## Finding the strain along [010] under uniaxial stress that gives Cr3WMo2N6 (Cm) a target density

To find the strain along [010] under uniaxial stress that brings the density of Cr3WMo2N6 (Cm) to 9.678 g/cm³ (within 0.008 g/cm³), I ran a series of PBEsol calculations with VASP. Only the following settings are available for the runs: -3, -2, -1 and 0 %.

At 0 % the result is 9.525 g/cm³. At this point the result is too low. The physics helps here: stretching a crystal usually lowers its density. So −1 % is the sensible next step, and it returns 9.575 g/cm³. From the last two results, a straight line hits the target at roughly −3.1 %. The nearest setting, −3 %, gives 9.678 g/cm³. That is within the tolerance, so the search stops here.